Which of these 9 crystals of four elements has an elastic constant C44 of 51.81 GPa, give or take 1.00 GPa? We work through them one by one with SevenNet-l3i5 runs in SevenNet. For a start, here is the mean nearest-neighbour distance of each candidate from earlier calculations.

| candidate | mean nearest-neighbour distance (Å) |
|---|---|
| BaSrNb2O6 (P4/mmm) | 2.2225 |
| Al2Ga3As4P (R3m) | 2.4475 |
| ZnGa2PbO6 (P-6m2) | 2.0587 |
| Cs4PtRuF12 (P-3m1) | 2.2417 |
| BaCoNiAs2 (I-4m2) | 2.5721 |
| Zn2Cd2SeS3 (P3m1) | 2.4512 |
| ZnCdSn2O4 (P4/mmm) | 2.4127 |
| CoNi2WO6 (R3) | 1.9852 |
| BaCeO2F2 (R3m) | 2.3648 |

Earlier work on crystals of four elements suggests a rule of thumb: where the mean nearest-neighbour distance is larger, the elastic constant C44 is mostly lower. We follow it here.

First candidate: Cs4PtRuF12, with an elastic constant C44 of 4.68 GPa.

Below target. Next is CoNi2WO6, with a smaller mean nearest-neighbour distance (1.9852 Å). Result: 52.19 GPa.

So this crystal is the one the search was after. Done after two runs.